Matching a set bulk modulus within crystals that contain tantalum

For 12 crystals that contain tantalum, the question is which one has a bulk modulus of 298 GPa, give or take 4 GPa. The bulk modulus of each candidate is calculated in turn with PET-OMat-S in UPET.

The table below lists the mean nearest-neighbour distance of each candidate, taken from earlier calculations.

```
candidate	mean nearest-neighbour distance (Å)
Ta6AlNi (Pm-3)	2.6318
TaWN (R-3m)	2.1886
ZrTa2Nb2N5 (R3m)	2.2126
Ta3NbC4 (Pmm2)	2.2704
TaNbW2Mo4 (R-3m)	2.7677
TaNbMoSi6 (P222_1)	2.5621
Ta2Cr3CN4 (Amm2)	2.0957
HfTaSiC (R3m)	2.3444
Ta3Nb3C5N (C2)	2.1342
TaNb5W6 (Cm)	2.7676
Ti2Ta3C5 (C2/m)	2.1936
HfTa2CrW2 (C2/m)	2.7176
```

Earlier results for crystals that contain tantalum show that those with a larger mean nearest-neighbour distance mostly have a lower bulk modulus. This guides the choice of candidates. Starting with Ti2Ta3C5, the calculation gives 287 GPa. With the result too low, Ta3Nb3C5N follows, having a smaller mean nearest-neighbour distance of 2.1342 Å. It gives 262 GPa. The result for Ta3Nb3C5N moved away from the target, against the rule of thumb, so mean nearest-neighbour distance is not all that counts. The search goes on. Since the value is below the target, a candidate with a smaller mean nearest-neighbour distance is chosen: Ta2Cr3CN4, at 2.0957 Å. Its result is 297 GPa. This is the crystal that was looked for, so the search ends here.